**Which of the films that contain aluminium has the wanted ionisation energy**

Among 14 films that contain aluminium, one with an ionisation energy of 4.4 eV is sought, within 0.1 eV. The ionisation energy comes from PBEsol runs in Quantum ESPRESSO, one candidate after the other.

From earlier calculations, the band gap is known for every candidate:

```
candidate           crystal structure                    film  band gap (eV)
AlInSbAs(11-20)                   R3m                   4.3 Å            1.4
AlPO4(100)                        I-4                   7.6 Å            3.7
ScAl2N3(10-10)                      –  8 Å, Sc at the surface            1.7
Al2In3As5(100)                   Imm2                   4.2 Å            1.6
InAlN2(11-20)                     R3m                   6.6 Å            1.0
AlCuO2(11-20)                P6_3/mmc                   5.7 Å            1.6
AlInO3(11-20)                     R3c                   7.7 Å            1.8
BaAlAgH6(110)                   F-43m                  10.8 Å            0.6
Al2Ga2InSb5(11-20)                R3m                   4.4 Å            1.2
AlWN2(11-20)                     P3m1                   5.9 Å            0.3
Al4InAs2P3(100)                  Imm2                   4.0 Å            1.8
ScAlTeC(11-20)                    R3m                   7.6 Å            0.7
AlGaInN3(11-20)                  P3m1                   6.5 Å            1.2
Sc3Al2N5(110)                    C2/m                  11.6 Å            0.7
```

For films that contain aluminium, earlier results link a larger band gap to a higher ionisation energy in most cases, which helps pick the next candidate. The search starts with InAlN2(11-20), which gives 5.4 eV. The last result is too high. A smaller band gap points to AlWN2(11-20) (0.3 eV), which gives 3.9 eV. By a straight line through the two latest results, the target lies near a band gap of 0.5 eV. BaAlAgH6(110), at 0.6 eV, is nearest and gives 4.4 eV. This crystal meets the target of 4.4 eV, and the search ends after three runs.